**Finding the strain along [0001] under uniaxial stress that gives MgZnSe2 (R-3m) the wanted transverse strain**

The question is at which strain along [0001] under uniaxial stress the transverse strain of MgZnSe2 (R-3m) reaches 0.26 %, within 0.05 %. I answered it with PET-OMat-S calculations in UPET. We can only run at -2, -1, +1 and +2 %, which means the closest match among those is the best we can report.

The first setting tried is +2 %, which gives −0.46 %.
The value so far is too low. Since a crystal that is stretched in one direction usually shrinks across it, the next setting to try is −1 %, which gave 0.24 %.
This one is inside the tolerance, which ends the search.